# V2WO6 (P4_2/mnm): finding the biaxial strain in the (001) plane that gives the wanted volume per atom

I want to know at which biaxial strain in the (001) plane the volume per atom of V2WO6 (P4_2/mnm) reaches 10.49 Å³, within 0.02 Å³. I answer this with HSE06 calculations in the unnamed plane-wave code. The available runs cover -2.4, -1.6, -0.8 and 0 % and nothing in between.

Starting at -1.6 %, I obtain 10.37 Å³. With the value too low, I used what is known from physics: stretching a crystal usually gives it more volume. That pointed me to -0.8 %, and the run gave 10.48 Å³. That is within the tolerance, so I ended the search here after two runs.